## Search among crystals of space group Fmm2 for a specified effective electron mass

Among 9 crystals of space group Fmm2, the one with an effective electron mass of 0.090 mₑ, within 0.009 mₑ, was sought. The effective electron mass was calculated for one candidate at a time with r2SCAN in the unnamed plane-wave code. The band gap of each candidate, as known from earlier calculations, is listed in the following table.

| candidate | band gap (eV) |
|---|---|
| Mg2ZnHgTe2S2 | 1.4 |
| Zn2AlAgSe2S2 | 2.0 |
| Cs2PtH3F3 | 3.0 |
| Na4Ag3AuTe2Se2 | 0.4 |
| Si9GeSn2 | 0.4 |
| SiGe4Sn3C8 | 1.7 |
| MgAg2GeSe2S2 | 0.8 |
| Al6Ag2AsP3Te4 | 0.9 |
| Zn2AlAgS2O2 | 0.6 |

Earlier results for crystals of space group Fmm2 show that those with a larger band gap mostly have a larger effective electron mass. This relation was used to guide the choice of candidates.

First, Cs2PtH3F3 was calculated, yielding an effective electron mass of 1.606 mₑ. This result is too high, so a candidate with a smaller band gap was taken next: Na4Ag3AuTe2Se2, with a band gap of 0.4 eV. It gave 0.091 mₑ. The result matches the target of 0.090 mₑ, and the search among the crystals was ended.